**Locating a target phonon-limited hole mobility at 300 K among crystals of space group P3m1 that contain phosphorus**

Calculations with r2SCAN in VASP 6.6.1, one candidate at a time, are to find which of 10 crystals of space group P3m1 that contain phosphorus has a phonon-limited hole mobility at 300 K of 1500.38 cm²/(V s) within 30.00 cm²/(V s). For the mobility, the bands were fitted to HSE06 in VASP, and the electron–phonon couplings come from a GGA in Quantum ESPRESSO.

Earlier calculations supply the band gap of the candidates, which the table below collects.

| candidate | band gap (eV) |
|---|---|
| AlGaInP3 | 1.51 |
| Al2BAsP2 | 0.88 |
| In3AsP2 | 0.61 |
| AlIn2P3 | 1.69 |
| AlGaTlP3 | 0.90 |
| AlB2SbP2 | 0.58 |
| Al2InAsP2 | 1.70 |
| Ga3AsP2 | 1.62 |
| GaB2SbP2 | 0.43 |
| AlSiP | 1.28 |

For crystals of space group P3m1 that contain phosphorus, earlier results show that a larger band gap mostly goes with a lower phonon-limited hole mobility at 300 K, and this guides the choice.

For AlGaTlP3, the first candidate, the phonon-limited hole mobility at 300 K comes out as 159.36 cm²/(V s).

Since the result is too low, GaB2SbP2 is taken next, with its smaller band gap of 0.43 eV. It gives 1507.79 cm²/(V s).

The crystal sought is thus found, its value meeting the target of 1500.38 cm²/(V s) within the tolerance.